### A chosen minimum direct gap sought among crystals that contain lead

Calculations with SCAN in GPAW 26.7.0 were used to find, among 12 crystals that contain lead, one whose minimum direct gap is 2.370 eV, within 0.100 eV. One candidate was calculated at a time. All structures used here had first been relaxed with PBEsol. The candidates are listed below together with their mean atomic mass, known from before.

| candidate | mean atomic mass (u) |
|---|---|
| PbS (rock salt) | 119.6 |
| HfTiPb2O6 (P4mm) | 73.7 |
| Pb2SeS (Pmn2_1) | 131.4 |
| BaTi2PbO6 (Amm2) | 53.6 |
| CaZr2PbO6 (Amm2) | 52.6 |
| ZrAl2PbO6 (P4/mmm) | 44.8 |
| YTaPb2F12 (C222) | 57.0 |
| TiSnPb2O6 (Pmm2) | 67.7 |
| BaTi2PbO6 (Pmm2) | 53.6 |
| TiSnPb2O6 (P4/mmm) | 67.7 |
| HfTiPb2O6 (Amm2) | 73.7 |
| BaZr2PbO6 (Pmm2) | 62.3 |

For crystals that contain lead, a higher mean atomic mass has been found in earlier results to go mostly with a smaller minimum direct gap. The choice was guided by this.

For Pb2SeS, the first candidate, the minimum direct gap came out as 0.442 eV.

Too low a result was obtained, and the next candidate, HfTiPb2O6 (P4mm), was picked for its lower mean atomic mass of 73.7 u. Its result is 2.356 eV.

The tolerance is met, so this is the crystal that was being looked for.